## BeBr2 (Ibam) and the share of Br replaced by I needed for a target static permittivity

We look for the share of Br replaced by I that brings the static permittivity of BeBr2 (Ibam) to 4.43, within 0.04, using PBE+D3(BJ) calculations in VASP 6.6.1. We can compute the crystal only at 0, 25, 50, 75 and 100 %.

The first run, at 25 %, gives 4.21. The value falls short, but a single point gives no direction. A second run at 50 % yields 4.43. This one is within the tolerance, and the search finishes.